For ZnTe (zinc blende), I searched for the biaxial strain in the (001) plane that brings the band gap to 0.842 eV ± 0.020 eV. All runs used WC in FLEUR MaX-R8.1. Structural relaxation was done separately, with PBE, before these runs. My runs are restricted to a fixed set of settings, namely 0, +1.2, +2.4 and +3.6 %.

The first run, at 0 %, gave 0.946 eV.

Because the first result was too high at the extreme setting, only one side of the range is left to search. I took +1.2 % next and obtained 0.838 eV. The result lies within the tolerance of the target, so no further runs are needed.